## ZrPI (single layer): mean nearest-neighbour distance against biaxial strain in its plane

This section determines, by LDA calculations in CP2K, the biaxial strain in its plane that brings the mean nearest-neighbour distance of ZrPI (single layer) to 2.692 Å within 0.001 Å. Runs can be performed at 0, +1, +2 and +3 %, and at no other setting.

At 0 % the calculation yields 2.670 Å. The setting +1 % is chosen next, since the value so far is too low and stretching a crystal usually moves its atoms apart. The calculation at +1 % gives 2.678 Å. A straight line through the two most recent runs puts the target at roughly +2.8 %. The next run uses +3 %, the closest possible setting, and yields 2.693 Å. The result lies within the tolerance, so the search ends here.